### Search among crystals of space group R-3 for a wanted mean nearest-neighbour distance

The question was which of 9 crystals of space group R-3 would give a mean nearest-neighbour distance of 1.953 Å, with a tolerance of 0.050 Å. Candidates were calculated one after the other with PET-OMat-S in UPET 0.3.1.

The known mean atomic mass of each candidate is given below.

| candidate | mean atomic mass (u) |
|---|---|
| CaSnB2O6 | 27.6 |
| La2TeO6 | 55.7 |
| NbAl10W | 45.5 |
| CdCoC2O6 | 29.1 |
| Li8HfO6 | 22.0 |
| LiNiPO4 | 22.9 |
| Na2HfWO6 | 50.4 |
| FeCoO3 | 32.6 |
| Cr2Te3 | 97.4 |

Among crystals of space group R-3, earlier results indicated that the mean nearest-neighbour distance was mostly larger where the mean atomic mass was higher. The search was guided by this.

First, La2TeO6 was calculated, giving a mean nearest-neighbour distance of 2.042 Å.

Because the last result was too high, Na2HfWO6, with a lower mean atomic mass of 50.4 u, was calculated next and gave 2.058 Å.

Against expectation from the rule of thumb, the value for Na2HfWO6 moved away from the target, so other factors besides mean atomic mass played a part. The search was continued. Since the value was too high, the next candidate had a lower mean atomic mass. This was NbAl10W, with a mean atomic mass of 45.5 u, and it gave 2.741 Å.

With NbAl10W, the result moved away from the target although the rule of thumb suggested otherwise, so the mean atomic mass was not the only factor at work. The search continued. With the result too high, we chose Li8HfO6, whose mean atomic mass of 22.0 u was lower. Its calculation gave 1.941 Å.

That result matched 1.953 Å within the tolerance, so the search stopped after four runs.